At which share of Sr replaced by Ba does the density of Sr3Ca3Hg4 (Amm2) reach 6.300 g/cm³, within 0.010 g/cm³? We answer this with PBEsol calculations in VASP. The settings available for the runs are 0, 33.3, 66.7 and 100 %, and no others.

We start at 66.7 % and get 6.230 g/cm³. This falls short of the target. A second run at 0 % shows how the value responds, giving 6.104 g/cm³. This moved away from the target. We switch to the other side and run at 100 %, which gives 6.304 g/cm³. That result is close enough to the target of 6.300 g/cm³, and we stop after three runs.

Here is every run from the steps above, listed in the order we made them.

\begin{tabular}{lr}
\hline
share replaced (\%) & density (g/cm³) \\
\hline
66.7 & 6.230 \\
0 & 6.104 \\
100 & 6.304 \\
\hline
\end{tabular}